**Worked example: the share of S replaced by Se at which BaAg2GeS4 (I-42m) reaches a given formation energy**

Here the share of S replaced by Se is varied until the formation energy of BaAg2GeS4 (I-42m) lies within 0.005 eV/atom of −0.840 eV/atom. Every run uses r2SCAN and the program GPAW. The settings at which a run can be made are 0, 25, 50, 75 and 100 %, and none besides.

We begin at 75 % and obtain −0.861 eV/atom. We are below the target, but with only one point we cannot say which way to move. A run at 100 % gives −0.839 eV/atom. The value is now close enough to −0.840 eV/atom, and no further runs are needed. Interpolated between the runs, the setting for exactly −0.840 eV/atom comes out at about 98.9 %.